The question here is at which share of Al replaced by Si the Young's modulus of AlRu (CsCl type) reaches 286.0 GPa, to within 2.0 GPa. We answer it with PET-OMAD-S calculations in UPET. The runs are restricted to 0, 25, 75 and 100 %. No other settings can be used.

The first run, at 100 %, gives 295.8 GPa.

The first setting tried sits at the edge of the range, and the result was too high. Only settings on one side are left to try. 25 % comes next and yields 284.8 GPa. That is within the tolerance, and the search is complete.